## A screen of crystals of the NiAs type by lattice parameter c

Here the question is which of 11 crystals of the NiAs type gives a lattice parameter c of 5.0274 Å. A deviation of 0.1000 Å is allowed. The lattice parameter c is calculated candidate by candidate, using PW91 in GPAW.

No calculation is needed for the mean atomic mass. It is known for every candidate, as listed.

| candidate | mean atomic mass (u) |
|---|---|
| GaSe | 74.3 |
| ZrN | 52.6 |
| ZrC | 51.6 |
| ScTe | 86.3 |
| NiSb | 90.2 |
| AlCu | 45.3 |
| CuSn | 91.1 |
| LuTe | 151.3 |
| GeSn | 95.7 |
| YTe | 108.3 |
| ZnSe | 72.2 |

Among crystals of the NiAs type, a higher mean atomic mass mostly goes with a larger lattice parameter c. Earlier results show this. We use it to pick the next candidate.

The first calculation is for ZrC. It gives a lattice parameter c of 5.2652 Å. The value is too high. The next crystal, AlCu, has a lower mean atomic mass: 45.3 u. It gives 5.0222 Å. This is the crystal we were looking for.